Among 12 crystals that contain sulfur, the aim is to find a crystal with a volume per atom of 23.72 Å³, within 0.30 Å³. The calculations use HSE06 in the unnamed plane-wave code and treat one candidate at a time. Each candidate's mean atomic mass is known beforehand and is shown in the following table.

| candidate | structure | mean atomic mass (u) |
|---|---|---|
| Lu2SeS | P4/mmm | 115.2 |
| ZnS | rock salt | 48.7 |
| CaTiS3 | I4/mcm | 36.8 |
| Ca2Ti2SO5 | Fmm2 | 28.8 |
| Pb2SeS | P4/mmm | 131.4 |
| Cu2ZnSnS4 | I-42m | 54.9 |
| MgS | rock salt | 28.2 |
| PbS | CsCl type | 119.6 |
| TiPbS3 | P4mm | 70.2 |
| Zn3HgS4 | P3m1 | 65.6 |
| LuS | rock salt | 103.5 |
| Lu4SeS3 | Pm-3m | 109.4 |

Among crystals that contain sulfur, a higher mean atomic mass has mostly gone with a larger volume per atom in earlier results, and the search uses this as a guide.

The search starts with Zn3HgS4, which gives a volume per atom of 21.36 Å³. This is below the target, and LuS is chosen next for its higher mean atomic mass of 103.5 u. It yields 19.43 Å³. Against the rule of thumb, LuS took the result further from the target. The mean atomic mass is therefore not all that matters, and the search proceeds. With the value too low, a candidate with a higher mean atomic mass follows. Pb2SeS, whose mean atomic mass is 131.4 u, gives 28.02 Å³. According to a straight line through the last two results, a mean atomic mass of about 117.4 u should meet the target. The closest of the remaining crystals is PbS, with 119.6 u, which gives 23.82 Å³. The search ends here, as this crystal is the one that was looked for.